At which biaxial strain in the (001) plane does the volume per atom of Si2Ge3SnN8 (Pm) come to 12.73 Å³, within 0.01 Å³? We answer this with PET-OMat-S calculations in UPET 0.3.1. Calculations are available only at 0, +0.5, +1 and +1.5 %.

At 0 %, the first calculation yields 12.56 Å³. The value so far is too low. Since stretching a crystal usually gives it more volume, the next run used +0.5 %, which gave 12.64 Å³.

A straight line through the two most recent points meets the target near +1.06 %. The run at +1 %, the nearest possible setting, yields 12.73 Å³. The target of 12.73 Å³ is thus met within the tolerance, and the search stops here.